# Which of the films that contain tin meets the ionisation energy requirement

We search 11 films that contain tin for an ionisation energy of 4.937 eV within 0.100 eV, running r2SCAN+rVV10 in the unnamed code on one candidate after another.

We already know the band gap of each candidate from earlier calculations, listed here.

```
candidate          crystal structure             film  band gap (eV)
CaSnO3(11-20)                    R-3            8.3 Å          2.672
SnPb2Te2Se(10-10)              P-3m1           15.7 Å          0.631
BeCdSn2P4(100)                   I-4           14.2 Å          0.168
HfSnO4(010)                     Cmmm            6.9 Å          3.341
Si2Sn(11-20)                    P3m1  6.2 Å, H-capped          1.657
Ba4CdHgSn2(10-10)               R-3m            3.5 Å          0.242
SnPb2Se3(11-20)                P-3m1            4.3 Å          1.521
Sn3PbO8(010)                    Cmmm           10.4 Å          0.632
ZnSnAsP(010)                      Cc           12.2 Å          0.729
SnPbSeS(11-20)                   R3m            6.4 Å          0.412
Ca2SnO4(100)                    Pbam           11.5 Å          2.122
```

Among films that contain tin, those with a larger band gap mostly have a higher ionisation energy, according to earlier results. We use this to choose the next candidate.

The first candidate is CaSnO3(11-20), with an ionisation energy of 6.535 eV. To bring the value down, we pick a crystal with a smaller band gap, SnPb2Se3(11-20) at 1.521 eV. It gives 4.773 eV. A straight line through the last two results puts the target at a band gap of about 1.628 eV. The closest remaining candidate is Si2Sn(11-20), at 1.657 eV, and it gives 4.900 eV. This crystal fits the target of 4.937 eV, and the search stops here.